# Screening crystals that contain copper for a chosen volume per atom

I look among 9 crystals that contain copper for one with a volume per atom of 14.5 Å³, to within 0.6 Å³. Each candidate is calculated in turn with SevenNet-l3i5 in SevenNet. The candidates with their known mean atomic mass:

\begin{tabular}{lrr}
\hline
candidate & structure & mean atomic mass (u) \\
\hline
NiCuSn8 & C222 & 107.2 \\
CdCu2SiTe4 & Ama2 & 97.2 \\
Cu3Pt3SnSb & Pmm2 & 127.0 \\
Al2Cd4CuIr & R3m & 94.9 \\
Sr3Cu2PbO6 & C2 & 57.8 \\
La2CuSnO6 & R-3 & 55.6 \\
Al2Cu & I4/mmm & 39.2 \\
CdCu2GeTe4 & I-42m & 102.8 \\
MnCu2SiS4 & Pmn2\_1 & 42.3 \\
\hline
\end{tabular}

Among crystals that contain copper, a higher mean atomic mass has mostly gone with a larger volume per atom in earlier results, so I let the mean atomic mass guide my choice.

I start with La2CuSnO6: 13.3 Å³. Too low. I switch to a higher mean atomic mass, choosing Sr3Cu2PbO6 at 57.8 u: 15.0 Å³. This crystal meets the target of 14.5 Å³, and the search is over.